## Matching a wanted elastic constant C13 within crystals of space group P-3m1

To find which of 10 crystals of space group P-3m1 reaches an elastic constant C13 of 100.3 GPa within 3.0 GPa, the candidates are calculated in turn with MACE-MPA-0 in MACE.

Previous calculations have determined the mean nearest-neighbour distance of each candidate. These values are collected in the table below.

```
candidate   mean nearest-neighbour distance (Å)
TiAl3Ir2                                   2.63
Al3GaCu4O8                                 1.89
MnFeTe2                                    2.72
HfCu2GeO4                                  1.92
EuCd2SbAs                                  2.90
GaInFe2O6                                  2.02
MnFe3Co2                                   2.46
TaMoN2                                     2.21
RuMo2Si6                                   2.43
ZrTa2Si3                                   2.58
```

For crystals of space group P-3m1, earlier results indicate that the elastic constant C13 is mostly lower where the mean nearest-neighbour distance is larger. The search uses this to decide which candidate to try.

The first calculation is for MnFeTe2. Its elastic constant C13 comes out as 29.1 GPa.

Since the value is too low, a candidate with a smaller mean nearest-neighbour distance is chosen next. This is TaMoN2, whose mean nearest-neighbour distance is 2.21 Å, and its result is 244.7 GPa.

The last two results, joined by a straight line, meet the target at a mean nearest-neighbour distance of about 2.55 Å. Of the remaining crystals, ZrTa2Si3 (2.58 Å) is closest. It gives 102.7 GPa.

That meets the target of 100.3 GPa within the tolerance, and the search stops after three runs.